At which biaxial strain in the (10-10) plane does the maximum zone-centre phonon frequency without LO shift of AlInO3 (P6_3/mmc) reach 773.24 cm⁻¹, within 3.00 cm⁻¹? Calculations with PET-OMAD-S in UPET 0.3.1 answer this. No setting other than -1, 0, +1 and +2 % can be run.

First result: 749.11 cm⁻¹, at 0 %. That is too low, and one run does not show which way to go, so a second run follows at +1 %. It gives 726.43 cm⁻¹.

A straight line through the last two runs reaches the target near -1.1 %. The nearest available setting, -1 %, gives 772.09 cm⁻¹. This lies close enough to the target of 773.24 cm⁻¹, and the search is complete after three runs.